Finding the pressure at which Ti2SiPbO8 (P3m1) has the desired density

At what pressure does the density of Ti2SiPbO8 (P3m1) reach 2.730 g/cm³, within 0.005 g/cm³? This is determined by calculations with PBEsol in the unnamed code. Runs can be carried out at the following settings only: 0, 1, 2, 3 and 4 GPa.

Starting at 0 GPa, the result is 2.624 g/cm³. As pressure raises the density, and the present result is too low, the setting 1 GPa lies on the appropriate side. Its run gives 2.652 g/cm³.

A straight line through the last two runs reaches the target at about 3.8 GPa. The nearest setting available is 4 GPa, which gives 2.731 g/cm³. The target is 2.730 g/cm³, and this result falls within the tolerance. The search ends after three runs.